Task: among 12 crystals that contain cadmium, find one with a Debye temperature of 217.2 K, within 6.0 K. The Debye temperature is calculated one candidate at a time with PET-OMat-S in UPET.

Known from earlier calculations, the mean nearest-neighbour distance values of the candidates are as follows.

| candidate | mean nearest-neighbour distance (Å) |
|---|---|
| CdCu3O4 (Pm-3m) | 2.21 |
| CdHgTeS (R3m) | 2.66 |
| MgCdHgS3 (P3m1) | 2.52 |
| ZnCd2C3N6 (C2/m) | 1.51 |
| AlCdSbSe (R3m) | 2.58 |
| NaCdSb (P4/nmm) | 3.07 |
| CdAg2HgAs2S6 (P1) | 2.37 |
| BeCd2Te3 (P3m1) | 2.66 |
| CdCuO2 (P3m1) | 2.05 |
| Cd3SeS2 (P-3m1) | 2.78 |
| BeCd2Se3 (Cc) | 2.40 |
| CdSnSb2 (R3m) | 2.84 |

Among crystals that contain cadmium, those with a larger mean nearest-neighbour distance mostly have a lower Debye temperature, according to earlier results. The choice follows that.

CdCu3O4 comes first, with a Debye temperature of 277.7 K.

Too high. A crystal with a larger mean nearest-neighbour distance comes next: CdHgTeS, at 2.66 Å. It gives 136.7 K.

Joining the last two results by a straight line points to a mean nearest-neighbour distance of roughly 2.40 Å. BeCd2Se3 lies nearest with 2.40 Å and yields 238.5 K.

Linear estimate from the last two results: a mean nearest-neighbour distance near 2.45 Å. Of the remaining candidates, MgCdHgS3, at 2.52 Å, comes nearest. Result: 216.9 K.

Done in four runs: this crystal is the one that was looked for.